The question was which of 9 crystals of three elements has a mean nearest-neighbour distance of 2.141 Å, within 0.020 Å. We calculated the mean nearest-neighbour distance for one candidate at a time with vdW-DF-C09 in SIESTA 5.4.2.

Each candidate's mean atomic mass was available before the search:

| candidate | structure | mean atomic mass (u) |
|---|---|---|
| Cd4Se3S | P4/mmm | 89.8 |
| AlBAs2 | C2/m | 46.9 |
| ZrHfN2 | P-6m2 | 74.4 |
| Hf2CN4 | P-3m1 | 60.7 |
| InCuAu2 | P4/mmm | 143.1 |
| MoTeSe | Pm | 100.8 |
| TaCo2Sn | Heusler | 104.4 |
| NbWS4 | P-6m2 | 67.5 |
| Li2GeTe3 | Imm2 | 78.2 |

Earlier results had shown that, for crystals of three elements, the mean atomic mass and mean nearest-neighbour distance mostly rise together, a higher mean atomic mass going with a larger mean nearest-neighbour distance. This informed the choice.

A first calculation for NbWS4 gave 2.442 Å.

This was too high, so a crystal with a lower mean atomic mass came next: AlBAs2, whose mean atomic mass is 46.9 u. It gave 2.128 Å.

That matched the target of 2.141 Å, and no further crystals were checked.